Search over biaxial strain in the (0001) plane for ZnCr4SiC2 (P-6m2): the density should come to 6.452 g/cm³ within 0.010 g/cm³. Calculations: PBEsol, VASP. The available settings are -1.6, -0.8, 0, +0.8 and +1.6 %, and no runs can be made at other values.

Starting at +1.6 %, the result is 6.326 g/cm³.

The last result is too low, and stretching a crystal usually lowers its density. The next run therefore uses 0 % and gives 6.447 g/cm³. This meets the target within the tolerance, and no further runs are needed.